The strain along [11-20] under uniaxial stress at which GaSe (R3m) reaches a target minimum direct gap

The minimum direct gap of GaSe (R3m) is to be brought to 1.307 eV, within 0.010 eV, by adjusting the strain along [11-20] under uniaxial stress. Each setting is calculated with r2SCAN+D3(BJ) using the unnamed code. Calculations are available only at the following settings: -0.8, 0, +0.8 and +1.6 %.

Starting at 0 %, the result is 1.463 eV.

This is too high, and one run does not show which way to move, so a second run is made at +0.8 %. It gives 1.385 eV.

A linear estimate based on the last two runs gives about +1.60 %. Taking the nearest available setting, +1.6 %, the result is 1.304 eV.

That is close enough to 1.307 eV, and no further runs are made. In total three runs were needed.